Tuning the strain normal to the plane of GeSnO4 (Cmmm) by biaxial strain in the (001) plane

At which biaxial strain in the (001) plane does GeSnO4 (Cmmm) have a strain normal to the plane of 0.634 %, within 0.100 %? To be answered by PET-OMat-S calculations in UPET 0.3.1. Runs are available only at -2, -1, +1 and +2 %.

Run 1, at +2 %: -1.239 %.

Value so far is too low. Since a crystal that is stretched in a plane usually gets thinner across it, the next setting is +1 %, which gives -0.649 %.

Estimate by straight line: -1.2 %. Next run at -1 %: 0.691 %.

This is within the tolerance around the target of 0.634 %, so the search ends here after three runs.

Summary of all runs above, oldest first:

| strain (%) | normal strain (%) |
|---|---|
| 2 | -1.239 |
| 1 | -0.649 |
| -1 | 0.691 |